# Biaxial strain in the (001) plane required for a given volume per atom of WO3 (ReO3 type)

Target: a volume per atom of 14.35 Å³ for WO3 (ReO3 type), within 0.03 Å³. Variable: biaxial strain in the (001) plane. Method: PBE in Quantum ESPRESSO 7.5. Only the settings -1, -0.5, 0, +0.5 and +1 % are accessible to the calculations.

Starting point: +0.5 %, with a result of 14.22 Å³. So far the result is too low. It is known that stretching a crystal usually gives it more volume. The next setting is therefore +1 %, and it yields 14.35 Å³. This meets the target of 14.35 Å³ within the tolerance, and the search is complete after two runs.